Finding the pressure at which BeO (wurtzite) reaches a set elastic constant C12

For BeO (wurtzite), find the pressure at which the elastic constant C12 comes to 165 GPa within 2 GPa. Each run is a calculation with PBEsol in VASP 6.6.1. Results can be obtained for 0, 3, 6 and 12 GPa, and for no other settings.

Starting at 0 GPa, the result is 125 GPa. Result of the first run: too low, at an extreme setting. That leaves the settings on one side only. Next: 3 GPa, which gives 136 GPa. Drawing a straight line through the last two results puts the target at about 10.9 GPa, so 12 GPa is run next and gives 166 GPa. The search therefore ends here, after three runs, with a result close enough to 165 GPa.